Here the question is at what thickness of a hydrogen-capped film with (10-10) faces the band gap of C (P6_3/mmc) comes to 7.061 eV within 0.040 eV, and it is answered by SCC-DFTB+LJ calculations run in DFTB+ 25.1. Only the settings 4.3, 6.5, 8.7 and 10.8 Å were accessible in the calculations.

Starting at 10.8 Å, the calculation yields 6.938 eV. At the outermost setting the value already fell short of the target, which leaves settings on one side only. Of these, 6.5 Å is run next, with a result of 7.327 eV. A run at 8.7 Å, between 6.5 Å and 10.8 Å, whose results enclose the target, gives 7.080 eV. That is close enough to 7.061 eV, and the search concludes after three runs.